## Density across crystals of two elements: a search for a target value

We search among 11 crystals of two elements for one with a density of 4.29 g/cm³ within 0.30 g/cm³, computing one candidate at a time with PBE in CP2K. The mean atomic mass is already known for every candidate. The table lists it:

```
candidate     structure  mean atomic mass (u)
RhRu               R-3m                101.99
CdCu2            I4/mmm                 79.83
Al2Pd      antifluorite                 53.46
AlIn               R-3m                 70.90
YTe             WC type                108.25
MgTi          CsCl type                 36.09
GaSb           wurtzite                 95.74
HfSb          CsCl type                150.12
Sc2Co            I4/mcm                 49.62
AlRe2            I4/mmm                133.13
NiP2               C2/c                 40.21
```

Earlier results for crystals of two elements show that those with a higher mean atomic mass mostly have a higher density. This guides the choice of the next candidate.

We start with YTe. The calculation gives 6.07 g/cm³. To lower the result, we pick RhRu, whose mean atomic mass is lower at 101.99 u. The calculation gives 12.04 g/cm³. The rule of thumb fails for RhRu, so more than the mean atomic mass matters here. We go on with the search. To lower the result, we pick MgTi, whose mean atomic mass is lower at 36.09 u. The calculation gives 3.11 g/cm³. A linear estimate from the last two results places the target near a mean atomic mass of 44.80 u. We take NiP2, the closest remaining candidate at 40.21 u, and obtain 4.46 g/cm³. This crystal is the one the search looks for, and the search ends after four runs.